## Tuning the volume per atom of Al2SbAs (P-4m2) by biaxial strain in the (001) plane

At what biaxial strain in the (001) plane does Al2SbAs (P-4m2) have a volume per atom of 25.95 Å³, within 0.04 Å³? PBEsol runs in GPAW are used to find out. Runs are possible only at 0, +1, +2 and +3 %.

The first run, at +2 %, gives 26.41 Å³. The value so far is too high. Since stretching a crystal usually gives it more volume, the next setting is +1 %. It gives 26.17 Å³. From the last two runs, a linear estimate gives roughly +0.1 %. 0 % is the nearest setting on offer, and it yields 25.92 Å³. Close enough to 25.95 Å³. The search stops after three runs.